### Finding the biaxial strain in the (001) plane for a set Fermi velocity in VB (Cmcm)

Runs with PBEsol in VASP determine the biaxial strain in the (001) plane at which VB (Cmcm) has a Fermi velocity of 3.832 ×10⁵ m/s, within 0.007 ×10⁵ m/s. Before these calculations, a relaxation with PBE fixed the crystal structures. Only the settings -0.75, 0, +0.75 and +1.5 % are available for this search.

The initial setting is 0 %, and the result is 3.877 ×10⁵ m/s.

This is above the target. One run does not show which way to move, so a second run follows at +0.75 %. It gives 3.832 ×10⁵ m/s.

With this result inside the tolerance, the search concludes after two runs.